### Adjusting the biaxial strain in the (0001) plane to obtain a chosen density for CoRh (WC type)

The question addressed by these PBE calculations in GPAW is at which biaxial strain in the (0001) plane the density of CoRh (WC type) equals 10.112 g/cm³, within a tolerance of 0.030 g/cm³. Runs can be performed at -2, -1, 0, +1 and +2 %, and at no settings in between.

At -2 %, the first calculation gives a value of 10.705 g/cm³. At this point the result is too high. It is known that stretching a crystal usually lowers its density. This points the search toward 0 %, where the value is 10.406 g/cm³. A straight line through the last two runs reaches the target at about +2.0 %. The nearest available setting is +2 %, which gives 10.127 g/cm³. Since this falls within the tolerance, the search is finished.

The table below lists all runs described above, in the order in which they were made.

| strain (%) | density (g/cm³) |
|---|---|
| -2 | 10.705 |
| 0 | 10.406 |
| 2 | 10.127 |